**Searching crystals that contain strontium for a wanted electronic permittivity**

In this part we want to find which of 15 crystals that contain strontium has an electronic permittivity of 5.500, within 0.100. The electronic permittivity is calculated for one candidate at a time with r2SCAN+D3(BJ)-ATM in the unnamed plane-wave code. From earlier calculations we already know the minimum direct gap for every candidate. These values are shown here:

| candidate | minimum direct gap (eV) |
|---|---|
| SrCl2 (fluorite) | 5.986 |
| SrO (rock salt) | 3.870 |
| BaSrTe2 (R-3m) | 2.546 |
| Sr2TiO4 (I4/mmm) | 2.596 |
| Sr2ScNbO6 (Fm-3m) | 3.286 |
| Sr2ZrTiO6 (I4/m) | 3.162 |
| SrF2 (fluorite) | 7.744 |
| Sr2LaNbO6 (Fm-3m) | 3.637 |
| Sr2HfSnO6 (Fm-3m) | 4.927 |
| Sr2NbAlO6 (Fm-3m) | 3.508 |
| SrTiO3 (P4mm) | 2.706 |
| Sr2HfSiO6 (Fm-3m) | 4.928 |
| Sr2NbInO6 (Fm-3m) | 4.215 |
| Sr2HfGeO6 (Fm-3m) | 5.393 |
| BaSrTi2O6 (R3m) | 2.582 |

To pick candidates, we used a trend from earlier results for crystals that contain strontium. There, a larger minimum direct gap mostly comes with a lower electronic permittivity.

1. First we calculated Sr2HfSnO6: 3.886.
2. This is lower than we want, so we went to BaSrTi2O6, whose minimum direct gap of 2.582 eV is smaller. We get 5.445.

That is close enough, so this is the one.